# Finding a target elastic constant C11 within crystals that contain zirconium

Here I try to find, out of 10 crystals that contain zirconium, one whose elastic constant C11 is 474.30 GPa within 9.00 GPa. Each candidate is calculated separately with SevenNet-l3i5 in SevenNet 0.13.0. The table gives the volume per atom of each candidate, taken from earlier calculations.

```
candidate                  volume per atom (Å³)
ZrWN2 (P-3m1)                              11.4
CsZr2BiO6 (P4/mmm)                         15.0
ZrSnO3 (R3m)                               15.3
CaSc2ZrO6 (R3)                             12.9
Zr3AlMo2N6 (P3m1)                          11.2
SrZrO3 (cubic perovskite)                  14.8
Zr4NbN5 (R-3m)                             12.0
Zr2HfCN2 (P3m1)                            12.4
Ca2ZrTiO6 (P4/mmm)                         13.1
Zr3NbN4 (Pm-3m)                            12.0
```

For crystals that contain zirconium, a larger volume per atom has mostly gone with a lower elastic constant C11 in earlier results, and this guided my choice.

SrZrO3 comes first, and its elastic constant C11 is 316.75 GPa. Since the value is below the target, I choose Zr2HfCN2, whose volume per atom is smaller at 12.4 Å³. Its result is 417.90 GPa. That is too low, so I take a crystal with a smaller volume per atom next: ZrWN2, with 11.4 Å³. It gives 470.70 GPa. After three runs, ZrWN2 reaches the target with 470.70 GPa.